Calculations with GPAW at the r2SCAN level were carried out candidate by candidate to find which of 8 crystals of four elements has an effective hole mass of 0.26 mₑ within 0.05 mₑ. Structural relaxation preceded these calculations and was done with r2SCAN+D3(BJ). For each candidate, the table below gives the band gap obtained in earlier calculations.

```
candidate           band gap (eV)
AgBiSCl2 (Cmcm)             1.327
Pt2SnSe4S2 (C2)             0.928
AgCNO (P2_1/m)              3.371
NbSeSBr2 (C2/m)             1.215
Ga8Te3Se3S2 (Pm)            1.095
Ga2In2Se3S (Cm)             1.093
Al2Ga6TeSe7 (P3m1)          0.861
Al8Te3Se3S2 (Pm)            1.268
```

Earlier results for crystals of four elements show that those with a larger band gap mostly have a larger effective hole mass. This guides the choice among the candidates.

1. For the first candidate, Ga8Te3Se3S2, the calculation gives 0.34 mₑ.
2. The value lies above the target, and the next candidate, Pt2SnSe4S2, has a smaller band gap of 0.928 eV. It yields 0.69 mₑ.
3. The value for Pt2SnSe4S2 departs further from the target, against the expected trend, so the band gap is evidently not the only factor. As the result is too high, Al2Ga6TeSe7 was taken next because of its smaller band gap, 0.861 eV, and it gives 0.28 mₑ.

This crystal is therefore the one that was looked for, and the search ends after three runs.